# Finding the biaxial strain in the (0001) plane that gives HfS2 (CdI2 type) the wanted strain normal to the plane

The aim was to find the biaxial strain in the (0001) plane at which HfS2 (CdI2 type) has a strain normal to the plane of 0.179 %, to within 0.040 %, using LDA calculations in SIESTA. The available runs are restricted to -1, -0.5, +0.5 and +1 %, and intermediate settings were not computed.

The search began at -1 %, where the value is 0.401 %.

Given that a crystal that is stretched in a plane usually gets thinner across it, a value that is too high points toward -0.5 %, and the run there gave 0.201 %. The target, 0.179 %, is thus reached within the tolerance after two runs, and the search ends.